Which share of Bi replaced by Sb gives MgBi2O6 (P4_2/mnm) the volume per atom we want?

The task is to find the share of Bi replaced by Sb at which MgBi2O6 (P4_2/mnm) has a volume per atom of 11.646 Å³, within 0.070 Å³, using PBEsol calculations in the unnamed plane-wave code. The calculations can only be run at a fixed set of settings: 0, 25, 50, 75 and 100 %.

A first calculation is made at 50 %. It returns 12.057 Å³. That is too high, and one run does not show which way to go, so a second run is made at 100 %. It gives 11.326 Å³.

By a linear estimate from the last two runs, the target lies near 78 %. The run at 75 %, the nearest setting available, gives 11.687 Å³. With that, the target of 11.646 Å³ is met within the tolerance after three runs.